Which of 8 crystals of space group P3m1 that contain sulfur has a formation energy of -0.645 eV/atom, within 0.007 eV/atom? We calculated the formation energy with optB86b-vdW in VASP 6.6.1, one candidate at a time. The known mean atomic mass of every candidate is listed below.

| candidate | mean atomic mass (u) |
|---|---|
| Cd2HgSeS2 | 94.75 |
| BeCdSeS | 58.11 |
| SnSeS | 76.58 |
| In4Te2SeS | 103.19 |
| In4TeSeS2 | 91.25 |
| WMoTe2S2 | 99.85 |
| Ga4TeSeS2 | 68.70 |
| Al4TeSeS2 | 47.33 |

Earlier results for crystals of space group P3m1 that contain sulfur show that those with a higher mean atomic mass mostly have a higher formation energy. We used this to guide the choice.

1. We began with SnSeS, which gives -0.459 eV/atom.
2. To lower the result, we chose Al4TeSeS2, whose mean atomic mass is lower (47.33 u). This gives -0.728 eV/atom.
3. The linear estimate for the mean atomic mass is 56.36 u. Among those left, BeCdSeS is closest, at 58.11 u. Its value is -0.646 eV/atom.

This is the crystal that was sought.